## The biaxial strain in the (0001) plane that gives CrSe2 (P6_3/mmc) a chosen mean nearest-neighbour distance

For CrSe2 (P6_3/mmc), the mean nearest-neighbour distance depends on biaxial strain in the (0001) plane. The aim is a value of 2.4333 Å, within 0.0020 Å. The calculations are done with rev-vdW-DF2 in VASP. The settings at which a calculation may be performed are restricted to -2, -1, 0, +1 and +2 %.

A first calculation at 0 % gives 2.4238 Å. So far the result was too low. It is known that stretching a crystal usually moves its atoms apart. That pointed to +1 % as the next setting. The run gave 2.4320 Å. The target is 2.4333 Å, and this is within the tolerance. We stop here.